This section determines, by PBE calculations in VASP, the strain along [100] under uniaxial stress for which the mean nearest-neighbour distance of Cu2ZnSnS4 (I-4) is 2.3477 Å, within 0.0005 Å. The setting can take only the values 0, +1.5, +3 and +4.5 %, and no others are available for calculation.

The search begins at +3 %, where the result is 2.3510 Å. At this stage the result was too high. It is known that stretching a crystal usually moves its atoms apart. Accordingly, the search moved to 0 %, where the calculated value was 2.3445 Å.

A linear estimate from the last two runs places the target near +1.5 %. The closest available setting is +1.5 %, which gives 2.3475 Å. This satisfies the tolerance. In total the search comprised three runs.

The following table gives all runs in order of execution.

| strain (%) | mean nearest-neighbour distance (Å) |
|---|---|
| 3 | 2.3510 |
| 0 | 2.3445 |
| 1.5 | 2.3475 |